We look for the pressure that brings the lattice parameter c of Ta4VC5 (C2/m) to 7.645 Å (tolerance 0.004 Å), calculating with PBE in VASP. Keep in mind that runs are restricted to 0, 3, 6 and 9 GPa.

At 0 GPa, the result is 7.671 Å. The value so far is too high. Since pressure usually shortens the lattice parameters, the next setting to try is 6 GPa. It gives 7.622 Å. A linear estimate from the last two points puts the target near 3.2 GPa. We run the closest available setting, 3 GPa, and get 7.646 Å. That meets the target. At 3 GPa, the value is 7.646 Å, and the search took three runs.